### Step by step: choosing the share of Zr replaced by Hf for a wanted volume per atom in Zr3TiO8 (I-42m)

In this example, the question is at which share of Zr replaced by Hf the volume per atom of Zr3TiO8 (I-42m) reaches 11.40 Å³, within 0.03 Å³. To answer it, we run calculations with MACE-MPA-0 in MACE 0.3.16. You cannot pick any value you like here. Runs are possible at 0, 33.3, 66.7 and 100 %, and at no other settings.

Our first try is at 66.7 %, and it gives 11.23 Å³. The value is too low. To learn which way to move, we need a second point, so we run at 0 % and get 11.55 Å³. A straight line through the last two runs reaches the target at about 31 %. The nearest available setting is 33.3 %, which gives 11.39 Å³. That is within the tolerance of the target, so the search is finished.

To keep track of what we did, the next table gathers each run in the order it was made.

| share replaced (%) | volume per atom (Å³) |
|---|---|
| 66.7 | 11.23 |
| 0 | 11.55 |
| 33.3 | 11.39 |